# Choosing the biaxial strain in the (0001) plane that gives LiAlO2 (R-3m) a target maximum zone-centre phonon frequency without LO shift

Let us find the biaxial strain in the (0001) plane at which LiAlO2 (R-3m) reaches a maximum zone-centre phonon frequency without LO shift of 747.74 cm⁻¹, to within 3.00 cm⁻¹. We try settings one at a time, calculating each with Quantum ESPRESSO 7.5 at the PBEsol level. For this exercise, a calculation can be done at -2.4, -1.2, 0, +1.2 and +2.4 %, but not in between or beyond these values.

As a starting point we take +1.2 %, which gives 699.77 cm⁻¹. The result falls short, and we do not yet know which way to move. Trying −1.2 % gives 730.53 cm⁻¹. Drawing a straight line through the last two points, we expect the target near −2.5 %. We run the closest setting, −2.4 %, and get 746.59 cm⁻¹. This is within the tolerance, so the search ends here.